### Finding a target longitudinal speed of sound among crystals that contain nitrogen

To find a crystal with a longitudinal speed of sound of 4.5 km/s, within 0.1 km/s, candidates from a set of 9 crystals that contain nitrogen are calculated one by one. The calculations use MACE-MPA-0 in MACE 0.3.16. For each candidate, the volume per atom is already known from previous calculations. These values are listed below.

| candidate | structure | volume per atom (Å³) |
|---|---|---|
| V3CrMoN5 | P3m1 | 8.92 |
| GaIn5AsN5 | Cm | 17.08 |
| HfNbN2 | P4/mmm | 11.35 |
| NbCr3N4 | P4/mmm | 9.51 |
| Sr4CoCuN4 | C2/m | 18.20 |
| ZrNb2WN4 | Cm | 11.13 |
| Sc3AlN4 | Pm-3m | 10.88 |
| MnSnPN | P3m1 | 16.78 |
| Ga3BP3N | Amm2 | 16.01 |

Within crystals that contain nitrogen, previous results show an opposite trend between the two properties: as the volume per atom increases, the longitudinal speed of sound mostly decreases. The next candidate is chosen with this in mind.

V3CrMoN5 is calculated first, with a result of 8.1 km/s. To bring the result down, the search picks a crystal with a larger volume per atom: Ga3BP3N (16.01 Å³). It gives 5.2 km/s. Drawing a straight line through the last two points gives a volume per atom of roughly 17.72 Å³ for the target, and the nearest remaining candidate, Sr4CoCuN4 (18.20 Å³), yields 4.6 km/s. At 4.6 km/s, the value for Sr4CoCuN4 is close enough to 4.5 km/s, and the search stops after three runs.